It is to be found which of 11 films that contain nickel reaches a work function of 5.304 eV to within 0.040 eV. For this, PBEsol calculations in VASP 6.6.1 are run on one candidate at a time.

The mean nearest-neighbour distance of each candidate, as known from earlier calculations, is listed in the following table.

```json
[
  {"candidate": "ZnNi2Cu(110)", "crystal structure": "Heusler", "film": "8.0 Å", "mean nearest-neighbour distance (Å)": 2.417},
  {"candidate": "Zr2InNi2(100)", "crystal structure": "P4/mbm", "film": "7.1 Å", "mean nearest-neighbour distance (Å)": 2.550},
  {"candidate": "CoNiPt2Si2(11-20)", "crystal structure": "R3m", "film": "3.8 Å", "mean nearest-neighbour distance (Å)": 2.258},
  {"candidate": "NiRuSi2(100)", "crystal structure": "P2_1", "film": "13.7 Å", "mean nearest-neighbour distance (Å)": 2.344},
  {"candidate": "MnNiSb(110)", "crystal structure": "half-Heusler", "film": "8.2 Å", "mean nearest-neighbour distance (Å)": 2.460},
  {"candidate": "FeCoNi(11-20)", "crystal structure": "P3m1", "film": "4.9 Å", "mean nearest-neighbour distance (Å)": 2.368},
  {"candidate": "NiS(11-20)", "crystal structure": "R3m", "film": "9.4 Å", "mean nearest-neighbour distance (Å)": 2.184},
  {"candidate": "In3Ni5Ge2(10-10)", "crystal structure": "–", "film": "8 Å, Ge at the surface", "mean nearest-neighbour distance (Å)": 2.516},
  {"candidate": "LuAlNiRe(110)", "crystal structure": "F-43m", "film": "6.7 Å", "mean nearest-neighbour distance (Å)": 2.605},
  {"candidate": "NiMo(110)", "crystal structure": "P4/mmm", "film": "9.2 Å", "mean nearest-neighbour distance (Å)": 2.524},
  {"candidate": "CoNi2Si6(10-10)", "crystal structure": "P-3m1", "film": "9.8 Å", "mean nearest-neighbour distance (Å)": 2.278}
]
```

Among films that contain nickel, a larger mean nearest-neighbour distance has mostly been found together with a smaller work function in earlier results. The choice of the next candidate is guided by this. A first calculation was made for In3Ni5Ge2(10-10), giving 4.687 eV. Since the result was too low, FeCoNi(11-20) was chosen next for its smaller mean nearest-neighbour distance of 2.368 Å. A value of 4.404 eV was obtained. Contrary to the rule of thumb, FeCoNi(11-20) gave a value further from the target, which shows that the mean nearest-neighbour distance does not decide the matter alone. The search was then continued. To bring the result up, a candidate with a smaller mean nearest-neighbour distance is needed. The next calculation is for NiS(11-20), with a mean nearest-neighbour distance of 2.184 Å, and gives 5.305 eV. Since this crystal meets the target, it is taken as the result of the search, which required three runs.